Which of 14 crystals of four elements has a formation energy of -1.6717 eV/atom, within 0.1000 eV/atom? The formation energy is calculated with PBE in Quantum ESPRESSO 7.5, one candidate at a time.

For each candidate, the mean atomic mass is already available:

| candidate | mean atomic mass (u) |
|---|---|
| Zn5Te2Se2S (Cm) | 77.2 |
| CsCrP2Te7 (C2) | 103.6 |
| Co4Ni8PdPt (P2/m) | 71.9 |
| TiTa2NbAl12 (Pmmm) | 51.7 |
| MgHgAsBr (P3m1) | 94.9 |
| ZrHfNb2O8 (Cm) | 48.6 |
| AlSbAsP (R3m) | 63.7 |
| ScAlBr2Cl4 (P-1) | 46.7 |
| Si3Ge3Pb2C2 (Imm2) | 74.1 |
| VCoNiSi6 (I4mm) | 37.5 |
| SrCaTa2O6 (I-42m) | 58.6 |
| Sc5AlIn2N8 (P3m1) | 37.1 |
| Zn2SiSnO6 (Cm) | 37.4 |
| ScZnGaO4 (R3m) | 34.9 |

Previous results for crystals of four elements suggest a link: a higher mean atomic mass mostly comes with a higher formation energy. The choice of candidates follows this.

VCoNiSi6 is calculated first. The result is -0.3116 eV/atom. Since the value is too high, ScZnGaO4 is chosen next for its lower mean atomic mass, 34.9 u. It gives -2.3123 eV/atom. The value lies below the target, so the next candidate needs a higher mean atomic mass. Zn2SiSnO6, with 37.4 u, gives -1.6721 eV/atom. This crystal is the one that was looked for, and the search ends after three runs.